The task is to find, among 12 crystals of space group I-4m2 that contain phosphorus, a crystal whose band gap is 0.317 eV within 0.070 eV. Each candidate is calculated in turn with SCAN, using VASP 6.6.1. Before these calculations were made, each structure was relaxed using PBEsol.

The mean atomic mass of each candidate is already known and is given in the table below.

| candidate | mean atomic mass (u) |
|---|---|
| Ga2InSb2P | 88 |
| In5SbP4 | 82 |
| AlIn2Sb2P | 89 |
| B5SbAs2P2 | 39 |
| Lu2AsPO8 | 49 |
| Ga2InBi2P | 117 |
| In2CuPS2 | 65 |
| Al5SbAs2P2 | 47 |
| B3PN2 | 15 |
| Ga2InAs2P | 73 |
| Ga5SbAs2P2 | 68 |
| Ga3AsP2 | 58 |

We are guided by earlier results for crystals of space group I-4m2 that contain phosphorus: within this group, a higher mean atomic mass mostly goes with a smaller band gap.

The first candidate is Lu2AsPO8, whose band gap comes out at 4.788 eV. Since the value is too high, we choose Ga2InBi2P, with a higher mean atomic mass of 117 u, and obtain 0.000 eV. Too low, so a lower mean atomic mass is wanted. We take Ga2InSb2P (88 u), which yields 0.000 eV. To bring the value up, we move to In5SbP4, whose mean atomic mass of 82 u is lower. Its result is 0.318 eV. This is the crystal we were looking for, so the search ends here.